### Screening films with (11-20) faces for a given electron affinity

Which of 12 films with (11-20) faces has an electron affinity of 3.499 eV, within 0.070 eV? The electron affinity is calculated with r2SCAN in VASP, one candidate at a time.

Previously calculated band gap per candidate:

```
candidate           crystal structure    film  band gap (eV)
AlInBiAs(11-20)                   R3m   6.7 Å            0.4
AlCdAsSe(11-20)                   R3m   6.2 Å            1.4
Al2In3As3P2(11-20)                R3m   8.3 Å            1.6
LiTaO3(11-20)                     R3c   7.8 Å            3.6
GaAlN2(11-20)                     R3m   6.3 Å            2.4
SrBi2O6(11-20)                  P-31m  11.2 Å            1.2
SnPb4Se3S2(11-20)                R-3m   4.2 Å            1.6
SrGeTeO6(11-20)                  P312   7.6 Å            2.1
Cd2TeS(11-20)                     R3m   6.5 Å            1.9
Sn3Te2Se(11-20)                 P-3m1   8.7 Å            0.8
MgZnSeS(11-20)                    R3m   4.0 Å            3.5
CdS(11-20)                   wurtzite   8.3 Å            2.3
```

Earlier results for films with (11-20) faces show that those with a larger band gap mostly have a smaller electron affinity. Used this to choose the next candidate.

Started with SrGeTeO6(11-20). Its electron affinity comes out at 4.868 eV.

Going to a larger band gap because the value is too high: MgZnSeS(11-20), band gap 3.5 eV, result 3.015 eV.

Going to a smaller band gap because the value is too low: GaAlN2(11-20), band gap 2.4 eV, result 3.480 eV.

This crystal meets the target of 3.499 eV. Search ended after three runs.